Using the biaxial strain in the (001) plane to bring the volume per atom of CsRbI8 (Pc) to a wanted value

For CsRbI8 (Pc), we look for the biaxial strain in the (001) plane at which the volume per atom comes to 50.75 Å³, allowing a deviation of 0.10 Å³. Each run uses PBE in VASP 6.6.1. Calculations are available only at the following settings: -2, -1, 0, +1 and +2 %.

We begin at 0 % and obtain 51.99 Å³. Physics tells us that stretching a crystal usually gives it more volume. With the current value too high, the search moves to −1 %, which gives 51.38 Å³. Next, a straight line through the two latest points suggests about −2.0 %. The nearest available choice, −2 %, yields 50.79 Å³. This is within the tolerance, so the search ends.